Which of 12 crystals of three elements has a Young's modulus of 79.7 GPa, within 10.0 GPa? We answer this by calculating the Young's modulus of one candidate after another with PET-OMat-S in UPET.

The mean nearest-neighbour distance of each candidate is known from earlier calculations and is listed below.

| candidate | mean nearest-neighbour distance (Å) |
|---|---|
| Al5Co4Pt (P4/mmm) | 2.4960 |
| GaBi3Br3 (Pm-3m) | 3.0791 |
| NaInS2 (I-42d) | 2.5676 |
| Zr2HfN3 (I4/mmm) | 2.2542 |
| Co2AgPd (P2/m) | 2.6938 |
| Ba2CaSi6 (P-3m1) | 2.6961 |
| Zr4As5P3 (Pm) | 2.6828 |
| TaCo2Ni (Pmm2) | 2.4655 |
| PtIrMo6 (Pm-3) | 2.5538 |
| Sr3Ni2O5 (Immm) | 2.1444 |
| CrCoSb4 (P2/m) | 2.5914 |
| TaCrN2 (P4/mmm) | 2.1288 |

Among crystals of three elements, a larger mean nearest-neighbour distance mostly goes with a lower Young's modulus, according to earlier results. The search uses this trend. The first candidate is PtIrMo6, with a calculated Young's modulus of 212.0 GPa. Since the result exceeds the target, the next candidate has a larger mean nearest-neighbour distance. This is GaBi3Br3 (3.0791 Å), which gives 18.0 GPa. Being below the target, the result calls for a smaller mean nearest-neighbour distance. The next candidate, Ba2CaSi6 at 2.6961 Å, gives 82.4 GPa. This crystal is therefore the one sought, found after three runs.